A value of the biaxial strain in the (001) plane is looked for at which the mean nearest-neighbour distance of TiNb2WO8 (Pm) lies within 0.0008 Å of 1.9962 Å. The calculations are done in VASP with PBE. It should be kept in mind that runs are possible at -0.8, 0, +0.8 and +1.6 % and at no other settings.

First, the calculation is run at 0 %, giving 1.9984 Å. A value that is too high has been obtained. As stretching a crystal usually moves its atoms apart, the next run is made at −0.8 %. This run yields 1.9946 Å. For the target of 1.9962 Å, the two neighbouring settings −0.8 % and 0 % bracket the value, but each misses it by more than the tolerance. The closest result is therefore taken: 1.9946 Å, obtained with −0.8 %. A linear estimate places the target at about −0.46 %.